Among 12 crystals of space group Cm that contain oxygen, a crystal is sought whose band gap equals 2.106 eV to within 0.200 eV. Candidates are calculated one after the other with LDA in Quantum ESPRESSO. The following table gives the mean atomic mass of every candidate, which is known in advance.

| candidate | mean atomic mass (u) |
|---|---|
| Mg2TiSn3O10 | 38 |
| Mn2MoSnO7 | 40 |
| Ga2Cd3SiO8 | 45 |
| Sc2TiSiO7 | 25 |
| In2Cd3GeO8 | 55 |
| Y2ZrSiO7 | 37 |
| Ga2Cd3GeO8 | 48 |
| Sc2GaPO7 | 28 |
| TiZnMoO6 | 34 |
| Sr2ZrHfS5O | 62 |
| Ga2Cd3SnO8 | 52 |
| Mg2Ti3SnO10 | 29 |

Earlier results for crystals of space group Cm that contain oxygen show that those with a higher mean atomic mass mostly have a smaller band gap. This guides the choice of candidates. The first crystal calculated is Mn2MoSnO7, with the result 0.279 eV. Since the value is too low, a candidate with a lower mean atomic mass follows, namely Sc2GaPO7 with 28 u. The calculation gives 4.567 eV. A straight line through the last two results puts the target at a mean atomic mass of about 35 u. Of the remaining candidates, TiZnMoO6 comes nearest (34 u), and it gives 2.106 eV. This crystal is therefore the one sought, and the search ends.